Calculations with PBE in VASP 6.6.1 are used to find the share of Al replaced by B at which the lattice parameter a of AlP (zinc blende) equals 4.5694 Å within 0.0500 Å. Only the settings 0, 25, 75 and 100 % are available for calculation, and no values in between can be run.

A first run at 25 % yields 5.2749 Å. That is too high, and one run does not show which way to go, so a second run follows at 100 %. It gives 4.5467 Å. That meets the target: at 100 %, the result is 4.5467 Å, after two runs. Interpolating between the runs places exactly 4.5694 Å near 97.7 %.